At which biaxial strain in the (0001) plane does the volume per atom of Hf2Se3S (P-3m1) come to 23.61 Å³, within 0.05 Å³? Calculations with CHGNet 0.3.0+D3(BJ) in the chgnet package answer this. Only the settings -2, -1, 0, +1 and +2 % can be used for the calculations.

We start at +1 %, which gives 23.38 Å³.

With the result too low, the choice of the next setting follows from the fact that stretching a crystal usually gives it more volume. Running +2 % gives 23.64 Å³. This is within the tolerance, so the search ends here after two runs.